The question addressed is at which share of Cl replaced by I the density of RbCl (rock salt) reaches 3.05 g/cm³, within 0.04 g/cm³. This is answered by PBEsol calculations in VASP. The runs are limited to 0, 25, 50, 75 and 100 %, and no other settings can be calculated.

A first run was made at 0 %, giving 2.87 g/cm³. As the value from the first run, made at the edge of the available settings, was too low, only settings on one side are left to be considered. The run with 25 % gives 3.04 g/cm³. The tolerance is met, so the search is ended here.